# Selecting one of the crystals that contain iron by mean nearest-neighbour distance

The aim is to find which of 12 crystals that contain iron has a mean nearest-neighbour distance of 2.6546 Å, to within 0.0300 Å. The mean nearest-neighbour distance is calculated for one candidate at a time with PBE in SIESTA.

The candidates, with their previously known mean atomic masses, are these:

```
candidate           mean atomic mass (u)
Fe2CoNi (P4/mmm)                      57
FeNiPdPt (P2/m)                      104
FeB4 (Pnnm)                           20
Fe2CoPt (Cmmm)                        91
Fe2Pt (CdI2 type)                    102
Fe2N (P-31m)                          42
MnFeNi6 (P4/mmm)                      58
BaCdFeH6 (F-43m)                      35
Fe2Ni4PdPt (Pmmm)                     81
Ba2TaFeO6 (P4/mmm)                    61
Fe3Pd (Cu3Au type)                    68
FeNiB (Ima2)                          42
```

Among crystals that contain iron, a higher mean atomic mass has mostly gone with a larger mean nearest-neighbour distance in earlier results. This trend is used to choose which candidate to try. FeB4 is taken first, and its mean nearest-neighbour distance is 1.7746 Å. The result lies below the target. The next choice, Fe2CoPt, has a higher mean atomic mass of 91 u and gives 2.6205 Å. A straight line through the two most recent results gives an estimated mean atomic mass of 94 u for the target. Fe2Pt, whose mean atomic mass of 102 u is the nearest available, gives 2.5393 Å. The result for Fe2Pt moved away from the target, against the rule of thumb, so the mean atomic mass is evidently not the only factor. The search continues. Since the result is below the target, FeNiPdPt is chosen next for its higher mean atomic mass of 104 u. Its result is 2.6630 Å. With this the search is complete after four runs: this is the crystal required.